The target is an ionisation energy of 5.90 eV within 0.05 eV. Candidates are 16 sheets that contain hafnium, calculated successively with PBE+D3(BJ) in GPAW. The band gap of each candidate is known from earlier calculations, as listed below.

\begin{tabular}{lrr}
\hline
candidate & form & band gap (eV) \\
\hline
HfSn3Se8 & 3 layers & 0.292 \\
Hf3TiSe7S & single layer & 0.377 \\
Hf2SnSe3S3 & single layer & 0.427 \\
ZrHf2Se3S3 & 3 layers & 0.508 \\
Hf2SnS6 & single layer & 1.083 \\
ZrHf2Ti2S10 & single layer & 0.600 \\
HfPtS4 & single layer & 0.824 \\
ZrHfSeS3 & single layer & 0.814 \\
Zr2HfTiS8 & single layer & 0.792 \\
ZrHfTiSe6 & single layer & 0.000 \\
Hf2TiS6 & single layer & 0.576 \\
HfTiSe2S2 & single layer & 0.000 \\
Zr2Hf3S10 & single layer & 1.120 \\
ZrHfSe2S2 & 3 layers & 0.508 \\
Hf2TiSe6 & single layer & 0.000 \\
HfO2 & 2 layers & 4.749 \\
\hline
\end{tabular}

Earlier results show that sheets that contain hafnium with a larger band gap mostly have a higher ionisation energy. The selection follows this trend.

We start with HfTiSe2S2, whose ionisation energy comes out as 5.46 eV.

This is too low, so a crystal with a larger band gap follows: Zr2HfTiS8 (0.792 eV), giving 6.43 eV.

A linear estimate places the target near a band gap of 0.359 eV. The closest remaining candidate, Hf3TiSe7S at 0.377 eV, yields 5.54 eV.

The linear estimate is a band gap of about 0.545 eV. Hf2TiS6, whose band gap is 0.576 eV, comes nearest and gives 6.14 eV.

The result exceeds the target. Next is Hf2SnSe3S3, with a smaller band gap of 0.427 eV, which yields 5.88 eV.

This crystal is the one sought, and the search ends.